Among 11 crystals that contain lanthanum, find one with a formation energy of −1.388 eV/atom (tolerance 0.090 eV/atom). Calculations: PBEsol in VASP 6.6.1, one candidate per run.

Earlier calculations give the volume per atom of each candidate:

| candidate | structure | volume per atom (Å³) |
|---|---|---|
| La2TiRuO6 | P4/mmm | 12.020 |
| NaLaAu4O8 | I-4 | 13.385 |
| LaVZn2 | P4/mmm | 18.751 |
| La4GaAgO8 | C2/m | 14.584 |
| La2PN | P4/nmm | 23.281 |
| KLaHf2O6 | P4/mmm | 13.578 |
| LaNbPb2O6 | P4/mmm | 15.900 |
| La2BiN | P4/nmm | 26.752 |
| La2SeSO | Pmn2_1 | 23.313 |
| Na2LaBiSb | P4/nmm | 29.505 |
| LiLaSO | P4/nmm | 17.028 |

Earlier results for crystals that contain lanthanum show that a larger volume per atom mostly goes with a higher formation energy, which guides the choice here.

La2TiRuO6 goes first and gives a formation energy of −2.768 eV/atom.

Fell short. Next, LiLaSO, whose volume per atom is larger at 17.028 Å³, gives −2.542 eV/atom.

As the value fell short of the target, La2SeSO, whose volume per atom is larger at 23.313 Å³, was calculated next and gave −2.671 eV/atom.

La2SeSO breaks the rule of thumb and moves away from the target. The volume per atom isn't everything. As the value fell short of the target, Na2LaBiSb, whose volume per atom is larger at 29.505 Å³, was calculated next and gave −0.434 eV/atom.

Joining the last two results by a straight line, the target falls at a volume per atom of about 26.864 Å³. Next is La2BiN, at 26.752 Å³: −1.328 eV/atom.

It matches −1.388 eV/atom, which ends the search after five runs.